## Searching among crystals of four elements for a target maximum zone-centre phonon frequency without LO shift

Among 12 crystals of four elements, we look for a maximum zone-centre phonon frequency without LO shift of 720 cm⁻¹, allowing a tolerance of 20 cm⁻¹. The maximum zone-centre phonon frequency without LO shift is computed with SevenNet-l3i5 in SevenNet, one candidate at a time. The table below lists the mean nearest-neighbour distance of the candidates, as obtained in earlier calculations.

```
candidate    structure  mean nearest-neighbour distance (Å)
La2TiVS6         Fm-3m                                 2.53
Ti3GeSnC3       P4/mmm                                 2.27
Al2Ga3As2P3       Imm2                                 2.40
TiAl2Bi3O9      P4/mmm                                 2.05
ZrHfTa2O8        P-4m2                                 2.04
Ba2NbInO6       P4/mmm                                 2.22
Zn4CdSnO6           Cm                                 2.04
Mg2CdFeO4       P4/mmm                                 2.15
HfTiMn2O6           R3                                 2.00
Y2V2AlSb          Amm2                                 2.77
TaCoNiIr          Pmmm                                 2.62
Sr2TiSnO6         Pmm2                                 2.11
```

The choice of the next candidate follows a tendency seen in earlier results for crystals of four elements, where a larger mean nearest-neighbour distance mostly goes with a lower maximum zone-centre phonon frequency without LO shift. For Y2V2AlSb, the first candidate, the maximum zone-centre phonon frequency without LO shift comes out as 324 cm⁻¹. This is too low, so a crystal with a smaller mean nearest-neighbour distance comes next: Mg2CdFeO4, whose mean nearest-neighbour distance is 2.15 Å. It gives 745 cm⁻¹. From the last two results, a linear estimate suggests a mean nearest-neighbour distance of about 2.19 Å. We therefore calculate Ba2NbInO6, whose mean nearest-neighbour distance of 2.22 Å is the closest left, and obtain 712 cm⁻¹. This value agrees with the target of 720 cm⁻¹ within the tolerance, so this crystal is the one looked for.